We search 16 crystals that contain oxygen for a band gap of 5.07 eV, allowing a tolerance of 0.20 eV. Each candidate is treated individually with GPAW 26.7.0 at the PBE level. All calculations were performed on structures previously relaxed at the PBEsol level.

The table below lists the previously known mean atomic mass of each candidate.

```
candidate	mean atomic mass (u)
LiHf2SbO6 (I-42m)	58
Si3GeO8 (R3m)	24
Si3CO8 (P3m1)	19
La2YAl3O9 (Cmmm)	39
BaSrTi2O6 (Cm)	42
TaAsO4 (Cmmm)	53
KLaZr2O6 (P4/mmm)	46
K3AuH4O4 (Imm2)	32
SrTi2GeO6 (P4mm)	35
Li2H2SO5 (P2_1)	13
ScInO3 (R-3)	42
WGeO4 (Cmmm)	53
Li2WSnO6 (P4/m)	41
Zn2SnO4 (Pbam)	45
HfW3O8 (C2/m)	72
InBiO3 (R-3)	74
```

Among crystals that contain oxygen, previous calculations indicate that a higher mean atomic mass generally accompanies a smaller band gap, and the selection is made accordingly.

The initial candidate, InBiO3, returns a band gap of 1.65 eV.

The result being too low, the search proceeds to BaSrTi2O6, whose mean atomic mass of 42 u is lower. It returns 2.14 eV.

This result is too low, so a crystal with a lower mean atomic mass is chosen next: Li2H2SO5, with a mean atomic mass of 13 u. It gives 5.96 eV.

Drawing a straight line through the last two points, the target corresponds to a mean atomic mass near 20 u. Of those left, Si3CO8 is closest at 19 u, and its result is 5.09 eV.

Its result meets the target of 5.07 eV, so this is the crystal that was looked for.